For AlIn3O6 (R3), the biaxial strain in the (0001) plane is sought at which the density equals 6.38 g/cm³ within a tolerance of 0.01 g/cm³. The calculations are done with SevenNet-l3i5 in SevenNet 0.13.0. Calculations can be carried out only at the following settings: -1.6, -0.8, 0, +0.8 and +1.6 %.

Starting at 0 %, the calculation gives 6.49 g/cm³. The result so far is too high, and since stretching a crystal usually lowers its density, the setting +0.8 % is the appropriate next step. It gives 6.43 g/cm³. Taking the last two runs and assuming a straight line, the target is expected near +1.47 %. The nearest possible setting is +1.6 %, and it gives 6.38 g/cm³. This is within the tolerance, and the search ends here.